Search over strain along [1-100] under uniaxial stress for a target density in WS2 (R3m)

The task was to find the strain along [1-100] under uniaxial stress at which the density of WS2 (R3m) reached 7.68 g/cm³, within 0.01 g/cm³. This was determined with rev-vdW-DF2 calculations in Quantum ESPRESSO. Only the settings -1.2, 0, +1.2 and +2.4 % were available for runs.

At 0 %, the initial run yielded 7.64 g/cm³.

Because stretching a crystal usually lowers its density, and because the value so far was too low, the search continued with −1.2 %. This run gave 7.69 g/cm³.

The tolerance was met, and the search ended here.